**Screening crystals of space group P2/m by mean nearest-neighbour distance**

The question here is which of 16 crystals of space group P2/m has a mean nearest-neighbour distance of 2.05 Å, within 0.04 Å. We calculate the mean nearest-neighbour distance for one candidate at a time, using PBEsol in the unnamed code.

Below are the candidates together with their known mean atomic mass.

```
candidate    mean atomic mass (u)
VCuI2F                         77
TaNb2N3                        68
Fe5CoNi4                       57
FeNiP4                         40
CrMoTe2C2                      71
ZnCoPt2O4                      72
TiV3O8                         27
TiTa3O8                        60
ErNbMo2                       113
CoNiIrRuSi8                    53
SrCu2N2                        49
HfTiW2O8                       60
InAg2Sn                       112
Ni2CuPdSn4                     95
Cd4Te2SeS                     102
TiNb3O8                        38
```

Among crystals of space group P2/m, a higher mean atomic mass mostly goes with a larger mean nearest-neighbour distance, according to earlier results. This guided which candidate to try next.

1. First we calculate CoNiIrRuSi8 and obtain 2.32 Å.
2. Too high, so we move to a lower mean atomic mass. The candidate TiV3O8 has 27 u and gives 1.90 Å.
3. A linear estimate from the last two results gives a mean atomic mass of about 36 u. The closest remaining candidate is TiNb3O8, at 38 u. It gives 1.99 Å.
4. A straight-line estimate through the latest two results gives a mean atomic mass of about 45 u. Of the candidates not yet calculated, SrCu2N2 lies nearest, at 49 u, and yields 2.03 Å.

This is within the tolerance of the target value, so this crystal is the one we wanted and no further candidates need to be checked.